We want to find the biaxial strain in the (0001) plane at which AlN (wurtzite) attains a density of 3.392 g/cm³, to within 0.006 g/cm³. This is done with a series of calculations using LDA in VASP 6.6.1. A run is possible at each of -2.4, -1.6, -0.8 and 0 %, and these are the only settings we can use.

The search opens with a run at -0.8 %, and the result is 3.351 g/cm³.

The result up to this point is too low. It is known that stretching a crystal usually lowers its density, so the setting has to be shifted accordingly, and with -1.6 % the calculation gives 3.390 g/cm³.

This lies within the tolerance of the target, so the search ends here.